The target is an effective electron mass of 0.089 mₑ, within 0.020 mₑ. There are 11 crystals that contain aluminium to choose from. Each is calculated in turn with r2SCAN in VASP 6.6.1.

We start from known values of the band gap. Earlier calculations give them for all candidates, as listed below.

```
candidate             band gap (eV)
Al3Sb2As (Cm)                   1.2
AlGaCu2O4 (C2/m)                1.8
CaAlAsO (P6_3mc)                2.5
Al2Ga3N5 (I-4m2)                3.1
LaAl2InO6 (R32)                 2.5
MgAlNO (Pmc2_1)                 3.5
Al3Ga2In2Sb7 (I-4m2)            0.8
Al3Ga2InN6 (Cm)                 2.5
Al5BN6 (R3)                     5.1
AlGaB2N4 (P3m1)                 4.1
AlGaIn6N8 (Cm)                  0.7
```

Among crystals that contain aluminium, a larger band gap mostly goes with a larger effective electron mass. This follows from earlier results and guides the search.

1. The search begins with LaAl2InO6. Its effective electron mass is 0.377 mₑ.
2. The value exceeds the target. AlGaIn6N8, whose band gap is smaller at 0.7 eV, is calculated next. It gives 0.081 mₑ.

The result for AlGaIn6N8 is 0.081 mₑ, which meets the target of 0.089 mₑ. The search needed two runs.